# Which of the crystals of space group P3m1 that contain bromine has the wanted bulk modulus?

Using PBE+D3(BJ) calculations in VASP, one crystal at a time, we look among 16 crystals of space group P3m1 that contain bromine for a bulk modulus of 37.8 GPa, within 0.9 GPa. For each candidate, the mean nearest-neighbour distance has been calculated before, and we gather these values in the table below.

```
candidate  mean nearest-neighbour distance (Å)
Ca2BrCl3                                  2.77
Zn2PBr                                    2.37
PtAsBr                                    2.56
Pb2I3Br                                   3.18
Zn2BrCl3                                  2.50
Ca2I3Br                                   3.05
Mg4I7Br                                   2.84
Sn2I3Br                                   3.13
TiPBr                                     2.48
Mg2IBr3                                   2.72
Mg2BrCl3                                  2.53
Zn2BrN                                    2.09
NaInBr4                                   2.88
Cd2BrCl3                                  2.68
PtPBr                                     2.48
ZrAsBr                                    2.69
```

Earlier results for crystals of space group P3m1 that contain bromine show that mean nearest-neighbour distance and bulk modulus mostly move in opposite directions, so that a larger mean nearest-neighbour distance tends to go with a smaller value of bulk modulus. We use this to guide the choice among the candidates.

1. First we calculate Ca2BrCl3 and obtain a bulk modulus of 17.0 GPa.
2. We are below the target and therefore move to a smaller mean nearest-neighbour distance. For Zn2BrN, at 2.09 Å, we find 48.4 GPa.
3. If the last two results are joined by a straight line, the target falls at a mean nearest-neighbour distance of about 2.32 Å. The remaining candidate closest to this is Zn2PBr, with 2.37 Å, and we find 37.4 GPa.

We have therefore found the crystal we were looking for, after three runs in total.